Calculations with PBEsol in VASP are made one candidate at a time, to find which of 13 crystals that contain antimony has a density of 4.323 g/cm³, within 0.200 g/cm³. The table below lists the mean atomic mass of each candidate, known beforehand.

| candidate | structure | mean atomic mass (u) |
|---|---|---|
| NaTlSb2S4 | C2/m | 74.9 |
| SrHfSb2S2 | P4mm | 95.6 |
| Al2GaInSbAsP2 | Cm | 62.1 |
| Rb2Ca2SbAs | P4mm | 74.6 |
| Ga3In3SbP5 | P31m | 69.2 |
| Bi4SbIO4 | C2/m | 114.9 |
| Ga2InSbN2 | I-4m2 | 67.3 |
| InBSb2 | P-4m2 | 92.3 |
| LiCu2SbS4 | I-42m | 48.0 |
| In8Sb7As | R3 | 115.4 |
| BiSbS3 | C2 | 85.4 |
| Au2PdSn2Sb | P-4m2 | 143.3 |
| ScSbO4 | Cmmm | 38.5 |

For crystals that contain antimony, earlier calculations suggest that the density is mostly higher when the mean atomic mass is higher. The choice of candidates follows that trend.

The first candidate is NaTlSb2S4, and its density comes out as 5.218 g/cm³. Since the value is above the target, Al2GaInSbAsP2 follows, its mean atomic mass of 62.1 u being lower. It returns 4.276 g/cm³. This crystal fits, and the search ends here.